The mean nearest-neighbour distance of PbI2 (single layer) as a function of the biaxial strain in its plane

We look for the biaxial strain in its plane that brings the mean nearest-neighbour distance of PbI2 (single layer) to 3.220 Å, with a tolerance of 0.001 Å. The calculations use PBEsol as implemented in VASP 6.6.1. Runs are only possible at the following settings: -1, -0.5, 0, +0.5 and +1 %.

We start at 0 %, which gives 3.215 Å. It is well established that stretching a crystal usually moves its atoms apart. With the current value too low, the sensible next choice is +0.5 %, and it yields 3.218 Å.

From a linear estimate based on the last two runs, the target lies at about +0.83 %. Running at +1 %, the nearest available setting, yields 3.221 Å. Since this lies within the tolerance, no further runs are needed.